At which strain along [1-100] under uniaxial stress does In2SbP (R3m) have a transverse strain of 0.30 %, within 0.07 %? We answer this question with PBE calculations in VASP. We can only run the calculations at -2.4, -1.2, +1.2 and +2.4 %.

The first run, at +2.4 %, gives -0.63 %. So far the result is too low. We know that a crystal that is stretched in one direction usually shrinks across it. This points to +1.2 %, which yields -0.32 %.

A straight line through the last two runs reaches the target at about -1.2 %. The nearest available setting is -1.2 %, which gives 0.33 %. This lies within the tolerance of the target, so the search ends after three runs.